# Selecting one of the films with (110) faces that contain oxygen by its net spin moment per atom

The question is which of 13 films with (110) faces that contain oxygen has a net spin moment per atom of 0.611 μB, within 0.020 μB. The net spin moment per atom was calculated for one candidate at a time, with PBEsol in the unnamed code. For each candidate, the density of states near the Fermi level from earlier calculations is as follows.

| candidate | crystal structure | film | DOS within 0.2 eV of the Fermi level (states/eV per atom) |
|---|---|---|---|
| Mg3CoO4(110) | – | 12 Å, Co at the surface | 0.33 |
| Ti3SO5(110) | – | 10 Å, S at the surface | 0.18 |
| VO2(110) | P4_2/mnm | 9.6 Å | 0.38 |
| Ti8V4C3O3(110) | – | 7 Å, V at the surface | 0.75 |
| Ti8Cr4C3O3(110) | – | 7 Å, Cr at the surface | 0.65 |
| Ti8Mn4C3O3(110) | – | 7 Å, Mn at the surface | 0.79 |
| Ti9Se4O14(110) | – | 12 Å, Se at the surface | 0.48 |
| Mg5Ni2O7(110) | – | 10 Å, Ni at the surface | 0.31 |
| Mg3CuO4(110) | – | 12 Å, Cu at the surface | 0.37 |
| NbVO4(110) | I4_1md | 9.4 Å | 0.42 |
| Ce2Eu3O5(110) | – | 9 Å, Ce at the surface | 1.69 |
| NiCuO4(110) | Imma | 7.9 Å | 0.56 |
| V4SeO7(110) | – | 13 Å, Se at the surface | 0.46 |

Earlier results for films with (110) faces that contain oxygen show that those with a higher density of states near the Fermi level mostly also have a larger net spin moment per atom, and this is used to guide the choice of candidates.

The first candidate is Ti8Cr4C3O3(110), with a calculated net spin moment per atom of 0.540 μB. That is too low, so the next candidate should have a higher density of states near the Fermi level: Ti8V4C3O3(110), at 0.75 states/eV per atom. It gave 0.406 μB. The rule of thumb failed for Ti8V4C3O3(110), whose result lies further from the target. Clearly the density of states near the Fermi level is not the only influence. Since the result is below the target, I chose a crystal with a higher density of states near the Fermi level, namely Ti8Mn4C3O3(110) (0.79 states/eV per atom), which gave 0.614 μB. That matches the target of 0.611 μB, so this crystal is the one looked for.